**Which of the indium-doped crystals has the wanted substitution energy**

Goal: among 13 indium-doped crystals, find one whose substitution energy is 2.07 eV within 0.10 eV. Calculations use PBEsol in GPAW, one crystal at a time.

For each candidate, the change in volume per atom is known from earlier calculations:

```
candidate	crystal structure	defect	change in volume (%)
Al3Pt2	P-3m1	In-doped, cell of 45 atoms	1.1
Ti2NbAl3	P-3m1	In-doped, cell of 36 atoms	0.9
Si6GeSn	P-42m	In-doped, cell of 32 atoms	-0.1
Li2PtH4	I4/mmm	In-doped, cell of 28 atoms	7.5
Cd3GeS4	R3m	In-doped, cell of 32 atoms	0.3
CaLiP	P-62m	In-doped, cell of 27 atoms	2.6
CoGe	P2_13	In-doped, cell of 32 atoms	1.7
Ge	diamond	In-doped, cell of 32 atoms	1.2
Si5Ge3	Cm	In-doped, cell of 32 atoms	1.7
Li5AlAgSn	R3m	In-doped, cell of 32 atoms	1.6
Ge7C	P3m1	In-doped, cell of 32 atoms	1.3
Si5C3	P-43m	In-doped, cell of 32 atoms	1.4
Cd3TeSeS	P3m1	In-doped, cell of 36 atoms	0.9
```

For indium-doped crystals, those with a larger change in volume per atom mostly have a higher substitution energy. We use this to choose the next candidate.

First candidate: In-doped Li5AlAgSn, with -0.11 eV.

Too low. Next is In-doped CaLiP, whose change in volume per atom is larger, at 2.6 %. The result is 2.13 eV.

This crystal is the one we were looking for.